Using PBE in VASP, we calculate the lattice parameter b of Zn3SO2 (Imm2) at several settings of the pressure, looking for the one that gives 10.31 Å within 0.01 Å. Runs are available at 0, 3, 6 and 12 GPa and at no other settings.

The first run, at 3 GPa, gives 10.35 Å. The result is too high, and pressure usually shortens the lattice parameters. Following that, we choose 12 GPa for the next run and obtain 10.19 Å. A straight line through the last two runs reaches the target at about 5.2 GPa. The nearest available setting is 6 GPa, which gives 10.29 Å. No setting reaches the target within the tolerance. The target of 10.31 Å lies between the results for the neighbouring settings 3 GPa and 6 GPa, but neither result is close enough. The closest is 6 GPa, with 10.29 Å. A straight line between the two results reaches the target at about 5.0 GPa.